## ZnS (R3m): finding the pressure that gives a chosen lattice parameter a

The question is which pressure gives ZnS (R3m) a lattice parameter a of 3.6534 Å, to within 0.0080 Å. I answered it with PET-OMat-S+D3(BJ) calculations in UPET. Runs are only available at 0, 3, 6 and 12 GPa.

A first run at 0 GPa gives 3.8015 Å. Since pressure usually shortens the lattice parameters and the value so far is too high, 6 GPa is the next setting to try. It gives 3.7156 Å. Drawing a straight line through the last two results gives about 10.3 GPa. At 12 GPa, the closest setting, the result is 3.6487 Å. That is within the tolerance, so the search stops here.